The task is to find a crystal with a minimum direct gap of 4.30 eV, within 0.20 eV, among 16 crystals of two elements. Calculations run one by one with HSE06 in VASP 6.6.1. Known mean nearest-neighbour distances from earlier calculations, listed by candidate:

```json
[
  {"candidate": "Cu3P", "structure": "ReO3 type", "mean nearest-neighbour distance (Å)": 2.20},
  {"candidate": "SrO", "structure": "CsCl type", "mean nearest-neighbour distance (Å)": 2.69},
  {"candidate": "KN3", "structure": "R-3m", "mean nearest-neighbour distance (Å)": 1.60},
  {"candidate": "BaO", "structure": "NiAs type", "mean nearest-neighbour distance (Å)": 2.74},
  {"candidate": "GeO2", "structure": "I-42d", "mean nearest-neighbour distance (Å)": 1.74},
  {"candidate": "ScN", "structure": "rock salt", "mean nearest-neighbour distance (Å)": 2.25},
  {"candidate": "GaP", "structure": "zinc blende", "mean nearest-neighbour distance (Å)": 2.36},
  {"candidate": "SiC", "structure": "P6_3mc", "mean nearest-neighbour distance (Å)": 1.88},
  {"candidate": "Al4C3", "structure": "R-3m", "mean nearest-neighbour distance (Å)": 1.96},
  {"candidate": "GaN", "structure": "zinc blende", "mean nearest-neighbour distance (Å)": 1.95},
  {"candidate": "GaSb", "structure": "zinc blende", "mean nearest-neighbour distance (Å)": 2.66},
  {"candidate": "Ta2O5", "structure": "C2/m", "mean nearest-neighbour distance (Å)": 1.87},
  {"candidate": "HfO2", "structure": "Pca2_1", "mean nearest-neighbour distance (Å)": 2.05},
  {"candidate": "SiO2", "structure": "P6_3/mmc", "mean nearest-neighbour distance (Å)": 1.60},
  {"candidate": "CdBr2", "structure": "fluorite", "mean nearest-neighbour distance (Å)": 3.01},
  {"candidate": "BaO", "structure": "rock salt", "mean nearest-neighbour distance (Å)": 2.76}
]
```

The search relies on earlier results for crystals of two elements. In these, the minimum direct gap is mostly smaller where the mean nearest-neighbour distance is larger.

1. Starting candidate: Al4C3, with 2.94 eV.
2. Too low. So the next pick has a smaller mean nearest-neighbour distance. KN3, with 1.60 Å, gives 5.66 eV.
3. Linear estimate: mean nearest-neighbour distance about 1.78 Å. Closest left: GeO2, at 1.74 Å. Value: 6.03 eV.
4. The result for GeO2 moved away from the target, against the rule of thumb. The mean nearest-neighbour distance is not all that counts. The search goes on. Since the result exceeds the target, the next candidate is chosen with a larger mean nearest-neighbour distance. This is GaN, with a mean nearest-neighbour distance of 1.95 Å, and its calculation yields 3.06 eV.
5. Linear estimate from the last two results: mean nearest-neighbour distance of about 1.86 Å. Nearest remaining candidate: Ta2O5, 1.87 Å. Result: 4.89 eV.
6. The result is above the target. SiC has a larger mean nearest-neighbour distance (1.88 Å) and is tried next. It gives 4.41 eV.

The target was 4.30 eV. This crystal meets it. No further candidates are needed.